The aim here is to find the pressure that gives ZrTe (Pnma) a density of 7.78 g/cm³ within 0.02 g/cm³. All calculations were done with LDA in SIESTA 5.4.2. Only 0, 1, 2 and 3 GPa can be used as settings.

Starting at 0 GPa, I obtain 7.73 g/cm³.

I found the value to be too low. As pressure raises the density, the next setting to try was 2 GPa, and it gave 7.88 g/cm³.

Drawing a straight line through the two most recent results puts the target at roughly 0.7 GPa. The nearest setting I can use is 1 GPa. It gives 7.81 g/cm³.

The search ends without a setting inside the tolerance. Settings 0 GPa and 1 GPa are neighbours and bracket the target of 7.78 g/cm³, yet both miss it. I report 1 GPa as the closest, giving 7.81 g/cm³, and a linear interpolation between 0 GPa and 1 GPa places the target at roughly 0.6 GPa.